The task is to determine the pressure that brings the lattice parameter a of Ga2TeSe (P-6m2) to 3.8532 Å, allowing a deviation of 0.0040 Å. Each run is an LDA calculation in GPAW. Consider only 0, 1, 2, 3 and 4 GPa, since runs at any other setting are not possible here.

Start with 0 GPa. The result is 3.8859 Å.

The value so far is too high. Since pressure usually shortens the lattice parameters, the next setting is 1 GPa. It gives 3.8651 Å.

From the last two runs, a linear estimate gives 1.6 GPa. The run at the nearest setting, 2 GPa, yields 3.8441 Å.

The target 3.8532 Å is bracketed by the adjacent settings 1 GPa and 2 GPa, but no setting gives a result within the tolerance. Of the two, 2 GPa is closer, at 3.8441 Å. A linear estimate places the target at about 1.6 GPa.

All runs are tabulated below in the order performed.

| pressure (GPa) | a (Å) |
|---|---|
| 0 | 3.8859 |
| 1 | 3.8651 |
| 2 | 3.8441 |